Among 11 crystals of space group P3m1, we look for one with a formation energy of −0.639 eV/atom, to within 0.030 eV/atom. Each candidate is calculated in turn with MACE-MPA-0+D3(BJ), using MACE 0.3.16. We already know the mean atomic mass of all candidates, as follows.

```
candidate   mean atomic mass (u)
GaIn3Te2S2                 91.69
Zn3Hg3Te5S                122.33
BiPTe2                    123.79
Si3CO8                     18.69
AlGaSeS                    51.93
ZnS                        48.72
BiSbTe2                   146.48
Zn2Cd4SeS5                 68.31
Zn2CdSe3                   80.01
Mg2ZnTe2S                  66.88
BiAsTe2                   134.78
```

Earlier results for crystals of space group P3m1 show that those with a higher mean atomic mass mostly have a higher formation energy, and this guides the choice. For AlGaSeS, the first candidate, the formation energy is −0.716 eV/atom. The value falls short, so we go to Mg2ZnTe2S, whose mean atomic mass of 66.88 u is higher. We obtain −0.725 eV/atom. The result for Mg2ZnTe2S went against the rule of thumb, away from the target. This shows the mean atomic mass is not the whole story, and the search continues. We are below the target, so we move to a higher mean atomic mass and take Zn2Cd4SeS5 (68.31 u). The result is −0.689 eV/atom. Since the value is too low, we pick a candidate with a higher mean atomic mass. That is Zn2CdSe3, at 80.01 u, which yields −0.631 eV/atom. The search is complete after four runs, since this crystal meets the requirement.